At which share of Te replaced by S does the lattice parameter c of Hg4Te3Se (Pmm2) come to 6.040 Å, within 0.030 Å? This was determined from PBEsol calculations in VASP. Within this study, runs can be made at 0, 33.3, 66.7 and 100 % and at no other setting.

The first run, at 100 %, gives 5.954 Å. 33.3 % was tried next, because the first run, made at the end of the range of settings, gave a value that was too low and left candidates on one side only. It gave 6.246 Å. The linear estimate from the last two runs is about 80 %. Choosing the nearest setting, 66.7 %, gives 6.106 Å. No setting reached the target of 6.040 Å. The neighbouring settings 66.7 % and 100 % bracket it, but neither result lies within the tolerance. The closest is 66.7 %, with 6.106 Å, and linear interpolation between the two results places the target at about 81 %.